We want the minimum optical phonon frequency of SiO2 (P4_12_12) to come to 45.80 cm⁻¹, give or take 2.00 cm⁻¹, and we look for the pressure that does this. Each run is a PBEsol calculation in VASP. Keep in mind that runs are possible only at 0, 1.5, 3 and 6 GPa.

At 3 GPa, the starting point, the result is 79.42 cm⁻¹. That is too high, and from a single run we cannot tell which way to go. A second run at 1.5 GPa gives 71.77 cm⁻¹. The last step went the right way but not far enough, so we go further, to 0 GPa. This gives 45.13 cm⁻¹. With this, we are within the tolerance of the target, and no further runs are needed.